The task is to find a crystal with a maximum zone-centre phonon frequency without LO shift of 619.65 cm⁻¹ among 12 crystals that contain tantalum. A result within 20.00 cm⁻¹ counts. We run MACE-MPA-0 in MACE 0.3.16, one candidate at a time.

Before we start, here is the volume per atom of each candidate, taken from earlier calculations.

```json
[
  {"candidate": "Hf2Ta3C5", "structure": "I4/mmm", "volume per atom (Å³)": 11.6},
  {"candidate": "Sc2TaN3O", "structure": "Immm", "volume per atom (Å³)": 12.8},
  {"candidate": "TaNbP2", "structure": "Cm", "volume per atom (Å³)": 15.5},
  {"candidate": "TaNbC2", "structure": "Pmm2", "volume per atom (Å³)": 11.7},
  {"candidate": "TiTaCN", "structure": "P4/mmm", "volume per atom (Å³)": 10.3},
  {"candidate": "Hf2Ta3V2C7", "structure": "R3m", "volume per atom (Å³)": 10.9},
  {"candidate": "KLiTa2S6", "structure": "Cmmm", "volume per atom (Å³)": 21.8},
  {"candidate": "Ta3MoSi2", "structure": "Fmm2", "volume per atom (Å³)": 15.5},
  {"candidate": "TiTaAl4", "structure": "Imma", "volume per atom (Å³)": 15.9},
  {"candidate": "TaNiSi2", "structure": "Pmn2_1", "volume per atom (Å³)": 13.1},
  {"candidate": "Ta3W2N5", "structure": "Amm2", "volume per atom (Å³)": 10.4},
  {"candidate": "Y2TaNO8", "structure": "Cm", "volume per atom (Å³)": 12.9}
]
```

For crystals that contain tantalum, past results show a trend. When the volume per atom is larger, the maximum zone-centre phonon frequency without LO shift is mostly lower. We let this guide the search.

Our first calculation is for TiTaAl4. It gives 340.65 cm⁻¹. With the result below the target, the search moved to TaNiSi2, whose volume per atom is smaller at 13.1 Å³, and obtained 377.85 cm⁻¹. Since the value is too low, a crystal with a smaller volume per atom is chosen next. This is Hf2Ta3V2C7, with 10.9 Å³, and it gives 690.08 cm⁻¹. Fit a straight line to the last two points. The target falls at a volume per atom of roughly 11.4 Å³. We pick Hf2Ta3C5 (11.6 Å³), the nearest one left. We get 617.94 cm⁻¹. So this is the crystal that matches the target of 619.65 cm⁻¹. The search ends.